Target: a uniaxial stress of 0.619 GPa for Ni2PdSi3 (P4mm), tolerance 0.100 GPa. Variable: strain along [100] under uniaxial stress. Calculations: MACE-MPA-0 in MACE 0.3.16. The accessible settings are limited to -2, -1, +1 and +2 %.

The search starts at +2 %, which gives 1.096 GPa.

More stretching needs more tensile stress. With the value too high, this points to +1 % as the next setting. Result: 0.550 GPa.

This is within tolerance of the target, and the search ends.